### Identification among crystals that contain cadmium of a crystal with a given effective hole mass

From a set of 10 crystals that contain cadmium, a crystal with an effective hole mass of 0.13 mₑ (tolerance 0.03 mₑ) is sought. The calculations are carried out with PBEsol in VASP 6.6.1, for one candidate at a time. Relaxation of the crystal structures had been carried out beforehand with PBE.

Earlier calculations provide the band gap for every candidate, as given in the following table.

```
candidate            band gap (eV)
Ti2CdGeO6 (R3)                1.28
MgZn3Cd2O6 (Cm)               0.47
CsCdIF2 (Pmmm)                2.05
MgZn3CdS5 (R3m)               1.45
CdPbSeS (R3m)                 0.60
Cd3TeSeS (Imm2)               0.32
TiCd2O4 (Pbam)                1.35
MgZn2CdO4 (P-42m)             0.72
Mg2ZnCd3Se5S (P3m1)           0.80
Cd2SO4 (P2/c)                 1.64
```

The search is guided by earlier results for crystals that contain cadmium: in these, a larger band gap is mostly accompanied by a larger effective hole mass.

TiCd2O4 is taken as the starting candidate, and its effective hole mass is found to be 1.14 mₑ. That is too high, so the next candidate has a smaller band gap: MgZn2CdO4, at 0.72 eV. It gives 0.44 mₑ. A linear estimate from the two most recent results places the target near a band gap of 0.44 eV. The closest remaining candidate is MgZn3Cd2O6 (0.47 eV), which yields 0.35 mₑ. Too high, so Cd3TeSeS is tried next, with a smaller band gap of 0.32 eV. Its result is 0.12 mₑ. The deviation from the target is within the tolerance, which identifies this crystal as the one sought.